### Crystals of three elements: screening by mean nearest-neighbour distance

This record asks which of 13 crystals of three elements has a mean nearest-neighbour distance of 1.96 Å, to within 0.04 Å. The mean nearest-neighbour distance is calculated for one candidate at a time with r2SCAN in the unnamed code. The candidates and their previously known mean atomic mass are listed here.

| candidate | structure | mean atomic mass (u) |
|---|---|---|
| ZrHf3C4 | Pm-3m | 84.34 |
| Ta2RuW | Heusler | 161.70 |
| Cd3Se2S | C2/m | 87.87 |
| V2Zn5Al | C222 | 56.97 |
| FeCo2Si | Heusler | 50.45 |
| Y3Zn2Au | P4/mmm | 99.07 |
| AlInP2 | R-3m | 50.94 |
| In5Sb4As | R3m | 113.61 |
| Hf4Si3Ge | P2/m | 108.86 |
| GeSn2Te3 | P-3m1 | 115.47 |
| MgZrF6 | R-3 | 28.69 |
| LuY3O6 | Cm | 53.77 |
| NbBiO4 | I4_1/a | 60.98 |

For crystals of three elements, earlier results link a higher mean atomic mass to a larger mean nearest-neighbour distance in most cases, so candidates were chosen with this in mind. FeCo2Si is calculated first and gives 2.42 Å. The value is above the target, so MgZrF6 is chosen for its lower mean atomic mass of 28.69 u. Its result is 1.98 Å. That matches 1.96 Å closely enough, so the search stops after two runs.